Our task is to find, among 9 films that contain silicon, a crystal whose work function is 4.54 eV, within 0.03 eV. We use PBE in VASP and calculate one candidate after another. Before we start, it helps to look at the mean nearest-neighbour distance of each candidate. These values come from earlier calculations:

```
candidate,crystal structure,film,mean nearest-neighbour distance (Å)
TiSi(001),Pnma,10.0 Å,2.47
SiC(010),Cm,8.4 Å,1.72
ZrHfSi2(010),Pmc2_1,10.6 Å,2.57
CoPtSi2(001),P2_1,4.8 Å,2.35
Mn3Si(110),Fm-3m,6.0 Å,2.42
TaSi2(0001),P6_422,6.6 Å,2.61
CoNiRuSi6(100),Imm2,5.7 Å,2.33
TaNbSi2(010),Amm2,8.2 Å,2.60
WMoSi4(010),Cmmm,11.8 Å,2.56
```

Earlier results for films that contain silicon show that those with a larger mean nearest-neighbour distance mostly have a smaller work function. We use this to guide our choice.

1. Our first candidate, TaNbSi2(010), gives 4.05 eV.
2. The value is below the target. We move to a smaller mean nearest-neighbour distance and pick CoNiRuSi6(100), with 2.33 Å, which gives 4.81 eV.
3. The linear estimate from the last two results is a mean nearest-neighbour distance of about 2.43 Å. Among those left, Mn3Si(110) is nearest at 2.42 Å, and its result is 4.63 eV.
4. A straight line through the last two results puts the target at a mean nearest-neighbour distance of about 2.46 Å. Of the crystals left, TiSi(001) comes nearest, with 2.47 Å, and it gives 4.08 eV.

Here the search comes to an end without a hit. To see why, look at the range: based on what we have computed and the rule behind the search, the mean nearest-neighbour distance should sit between 2.42 Å and 2.47 Å. Every candidate still left lies outside it. Of the crystals we did compute, Mn3Si(110) came closest, with 4.63 eV.